### Finding the pressure that gives TiSi2GeO8 (P-1) the wanted lattice parameter c

The task here is to find the pressure at which TiSi2GeO8 (P-1) has a lattice parameter c of 5.080 Å, allowing 0.005 Å either way. The calculations use r2SCAN in VASP. The settings at which I am able to carry out runs are 0, 4, 8, 12 and 16 GPa.

I begin at 0 GPa, which gives 5.154 Å.

My result is too high at this point. Since pressure usually shortens the lattice parameters, the next setting should be 4 GPa. It gives 5.127 Å.

From the last two runs, a straight line suggests about 11.0 GPa. I take 12 GPa, the nearest available setting, which gives 5.078 Å.

That is close enough to the target of 5.080 Å, and I stop after three runs.